Matching a required volume per atom within crystals of three elements

Goal: among 12 crystals of three elements, find one with a volume per atom of 16.476 Å³ within 0.500 Å³. The volume per atom is computed with PBE in GPAW 26.7.0 for one candidate after another. The mean atomic mass of each candidate is known in advance, as listed here.

| candidate | mean atomic mass (u) |
|---|---|
| Nb4AsP3 (Cc) | 67 |
| NaMgSb (P4/nmm) | 56 |
| SrAl2Ga2 (Imm2) | 56 |
| YSc2N3 (Cmcm) | 37 |
| Cs4NF (C2/m) | 94 |
| Si3CO8 (Fmm2) | 19 |
| Si2GeSn (R3m) | 62 |
| SrAg2Si2 (I4/mmm) | 72 |
| RbRu2Ge2 (Fddd) | 87 |
| Co2NiS4 (C2/m) | 44 |
| Tl2SnF6 (P-3m1) | 71 |
| GePbSe2 (P4/mmm) | 109 |

For crystals of three elements, earlier results link a higher mean atomic mass to a larger volume per atom in most cases. That guided which candidate I took. For Tl2SnF6, the first candidate, I get 18.228 Å³. That is too high, so the next candidate should have a lower mean atomic mass. I chose Nb4AsP3, whose mean atomic mass is 67 u. It gives 16.386 Å³. That matches the target of 16.476 Å³, and the search ends after two runs.